The in-plane stress of InP (zinc blende) as a function of biaxial strain in the (110) plane

At what biaxial strain in the (110) plane would the in-plane stress of InP (zinc blende) reach -0.988 GPa, within 0.200 GPa? Calculations with GFN1-xTB in tblite 0.8.0 were used to find out. Only a fixed set of settings was available for the simulations: -2, -1, +1 and +2 %.

The search began at -2 %, which gave -2.255 GPa. With the current value too low, the search drew on a basic fact: more stretching needs more tensile stress. Following it, the next run was made at -1 % and gave -1.126 GPa. That was close enough to -0.988 GPa, and the search ended after two runs.